Among 10 crystals that contain sulfur, one with a maximum lasting d-shell moment of 0.324 μB (tolerance 0.020 μB) is sought. Each candidate is calculated separately, PBEsol+DMFT in w2dynamics 1.1.5 on the bands of Quantum ESPRESSO 7.5. The crystal structures had been relaxed with r2SCAN before these calculations. The calculations assume a paramagnet at 600 K.

From earlier calculations, the maximum instantaneous d-shell moment of each candidate is known:

```
candidate                  max. instantaneous moment of a d shell (μB)
TiSnS4 (I-4)                                                      1.47
Mn2CdSe2S (Imm2)                                                  4.83
BaSrNi2S6 (P-3m1)                                                 1.10
Nb2S5 (C2/m)                                                      1.66
VS (I4_1md)                                                       1.91
LiNbS3 (R3c)                                                      1.63
TiPbS3 (cubic perovskite)                                         1.46
VS (NiAs type)                                                    1.97
Cu3SbS4 (P1)                                                      0.42
Cu3SbS4 (Pmm2)                                                    0.37
```

The choice of candidates follows a trend seen earlier for crystals that contain sulfur. Those with a larger maximum instantaneous d-shell moment mostly have a larger maximum lasting d-shell moment. First candidate: Cu3SbS4 (P1), maximum lasting d-shell moment 0.019 μB. The result is too low. Moving to a larger maximum instantaneous d-shell moment, BaSrNi2S6 at 1.10 μB gives 0.048 μB. Too low, so a crystal with a larger maximum instantaneous d-shell moment is next: TiPbS3 (maximum instantaneous d-shell moment 1.46 μB). It gives 0.032 μB. The rule of thumb fails for TiPbS3: its result moved away from the target. So maximum instantaneous d-shell moment is not the only factor. The search goes on. To bring the value up, Nb2S5 is chosen for its larger maximum instantaneous d-shell moment (1.66 μB). Result: 0.000 μB. The result for Nb2S5 moved away from the target, against the rule of thumb. Maximum instantaneous d-shell moment is not all that counts. The search continues. To bring the value up, VS (I4_1md) is chosen for its larger maximum instantaneous d-shell moment (1.91 μB). Result: 0.330 μB. This crystal is the one that was looked for, and the search ends.